The aim is the pressure that brings the volume per atom of KTaS3 (R3m) to 21.06 Å³ within 0.08 Å³. The calculations use PBEsol in CP2K 2026.2. Calculations are available only at 0, 2, 4 and 6 GPa.

At 0 GPa, the first calculation yields 22.54 Å³. It is known that pressure lowers the volume per atom. As the result was too high, the search moved to 4 GPa and obtained 21.45 Å³.

Drawing a straight line through the last two results gives about 5.4 GPa for the target. At 6 GPa, the nearest setting available, the result is 21.01 Å³. The run at 6 GPa gives 21.01 Å³, which meets the target of 21.06 Å³. The search took three runs.